How to find the biaxial strain in the (010) plane that gives Co2CS (Pmn2_1) a wanted density

At which biaxial strain in the (010) plane does the density of Co2CS (Pmn2_1) reach 6.13 g/cm³, within 0.01 g/cm³? We answer this with calculations using PBE in VASP 6.6.1. Runs are available at -1.5, -1, -0.5 and 0 % and at no other settings.

To begin, we try 0 %. The result is 6.07 g/cm³. The value so far is too low. We know that stretching a crystal usually lowers its density, so the next setting to try is -1 %. It gives 6.13 g/cm³. We are now close enough to the target of 6.13 g/cm³, and the search is complete after two runs.